Finding the strain along [0001] under uniaxial stress that gives NiMoP2 (P6_3/mmc) the wanted minimum optical phonon frequency

We're searching for the strain along [0001] under uniaxial stress that gives NiMoP2 (P6_3/mmc) a minimum optical phonon frequency of 96.34 cm⁻¹, plus or minus 0.40 cm⁻¹, by running MACE-MPA-0 in MACE 0.3.16 at several settings. We can only run the calculation at a fixed set of settings, namely -1.2, 0, +1.2 and +2.4 %.

Our first setting is 0 %, and it gives 93.45 cm⁻¹. That's under the target, and a single run doesn't show the direction. So we try +2.4 %, and that gives 87.77 cm⁻¹. A linear estimate from the last two points puts the target near -1.2 %. So we go to -1.2 %, the closest available setting, and get 96.24 cm⁻¹. So the result falls within the tolerance, and the search is finished after three runs.